The aim of this search is to find the biaxial strain in the (0001) plane at which the Fermi velocity of Cu2AsCl (P3m1) reaches 4.66 ×10⁵ m/s, within 0.02 ×10⁵ m/s. The question is answered with PBE calculations in GPAW 26.7.0. The geometries were taken from an earlier relaxation with PBEsol. For this question, the available settings are -1, 0, +1 and +2 %. Runs at any setting in between cannot be made.

Starting at 0 %, the calculation returns 4.79 ×10⁵ m/s. The result so far is too high, but with only one point the direction of change is not yet known. A second run at +2 % gives 4.51 ×10⁵ m/s. A straight line through the last two results reaches the target at about +0.9 %. The nearest available setting is +1 %, which gives 4.65 ×10⁵ m/s. This result lies close enough to the target, so no further runs are needed.